### Dependence of the density of states near the Fermi level of ZrNbN2 (Pmma) on share of N replaced by O

Target: a density of states near the Fermi level of 0.40 states/eV per atom ± 0.01 states/eV per atom for ZrNbN2 (Pmma). Setting varied: share of N replaced by O. Method: PBE in VASP. Crystal structures were taken from earlier PBEsol relaxations. Runs are available only at 0, 6.25, 12.5 and 25 %.

A first calculation at 6.25 % yields 0.38 states/eV per atom. Below target. A second point at 12.5 % is needed to see the direction and gives 0.36 states/eV per atom. The direction was wrong. A run at 0 %, on the opposite side, gives 0.40 states/eV per atom. The result matches the target of 0.40 states/eV per atom within the tolerance, so the search stops after three runs.